The target here is a mean nearest-neighbour distance of 2.1583 Å for ZrMo3N4 (P-3m1), accepted within 0.0010 Å. Runs at different values of the shear strain between [1-100] and [0001] are calculated with r2SCAN in the unnamed code until one meets it. Calculations are possible at 0, +1.12, +2.25 and +3.38 %. Settings in between these values are not covered.

The search starts at 0 %, where the result is 2.1841 Å.

Because the first run was made at an extreme setting and came out too high, every remaining choice lies on one side of it. The workflow therefore moves to +1.12 %, and this run returns 2.1756 Å.

A straight line through the last two runs reaches the target at about +3.4 %. The nearest available setting is +3.38 %, which gives 2.1584 Å.

That is close enough to the target of 2.1583 Å, and the search stops after three runs.